Selecting from crystals that contain cadmium by their densities

The search concerns 10 crystals that contain cadmium, and the goal is a density of 5.10 g/cm³, within 0.10 g/cm³. With PBEsol in VASP, the candidates are calculated one at a time.

As a guide, the known mean atomic mass of each candidate is collected in the table that follows.

```
candidate    structure  mean atomic mass (u)
Zn2CdO3             C2                 48.53
Cd4TeSe3          P3m1                101.77
ZnCd3Se2S2        P3m1                 78.08
Zr5CdPb3      P6_3/mcm                132.24
CdPb3Se2S2         R3m                119.51
Zn5CdSe2S4          Cm                 60.46
KLiCdTe2         I-4m2                 82.73
Al2CdTe4         P-42m                 96.68
Mg2BeCd4Se7        R3m                 75.72
CdCu2GeTe4       I-42m                102.82
```

In the search that follows, one guide is the trend seen earlier for crystals that contain cadmium: where the mean atomic mass is higher, the density is mostly higher as well.

1. We begin with Zr5CdPb3, which gives 9.94 g/cm³.
2. Above the target as it is, this result calls for a crystal with a lower mean atomic mass. The choice falls on Zn5CdSe2S4, with 60.46 u, which gives 4.76 g/cm³.
3. This is too low, so a crystal with a higher mean atomic mass comes next: ZnCd3Se2S2, with 78.08 u. It gives 5.18 g/cm³.

With this result inside the tolerance, the search among the crystals stops here.